Calculations with PBEsol in the unnamed code, made one candidate at a time, are used to find which of 11 crystals that contain aluminium reaches a minimum direct gap of 1.349 eV, within 0.100 eV.

Previous calculations supply the formation energy of all the candidates, gathered in the table below.

```
candidate,formation energy (eV/atom)
YAlN2 (C2/m),-1.29
Al3GaAsP3 (Pmm2),-0.49
AlGa2In2N5 (I-4m2),-0.47
AlI3O9 (P6_3),-0.96
InAlN2 (I-42d),-0.71
AlGa2In2As5 (I-4m2),-0.27
Al3GaIn2As6 (P3m1),-0.30
AlN (R3m),-1.46
Al3InN4 (I4/mmm),-0.79
Al2Ga2SbAs3 (Amm2),-0.28
AlInCd2O5 (P6_3/mmc),-1.71
```

Earlier results for crystals that contain aluminium show that those with a higher formation energy mostly have a smaller minimum direct gap, which helps to guide the choice.

For Al3GaIn2As6, the first crystal calculated, the minimum direct gap is 0.267 eV.

To bring the value up, the next choice has a lower formation energy: InAlN2, at -0.71 eV/atom, giving 1.369 eV.

This crystal is the one the search set out to find.